Among 10 crystals of space group P4/mmm, we look for a refractive index of 2.12, within 0.04, by computing one candidate at a time with PBE in VASP 6.6.1.

The following table collects the band gap of each candidate as obtained in earlier calculations.

```
candidate  band gap (eV)
Li2TaNbO6            1.6
SrCdF4               3.9
LiAgCl2              1.4
K2ClF                5.0
BaCdF4               3.8
BaSrTi2O6            1.7
CeHfO4               1.8
K2PtCl4              1.8
Ca2InAgO4            1.3
BaCaZr2O6            3.2
```

The choice of candidates follows a trend seen in earlier results for crystals of space group P4/mmm. In these, a larger band gap usually comes with a lower refractive index.

We start with LiAgCl2 and obtain a refractive index of 1.99. The result lies below the target, which points to Ca2InAgO4 with its smaller band gap of 1.3 eV. It yields 2.12. With this result inside the tolerance, the search identifies this crystal and concludes after two runs.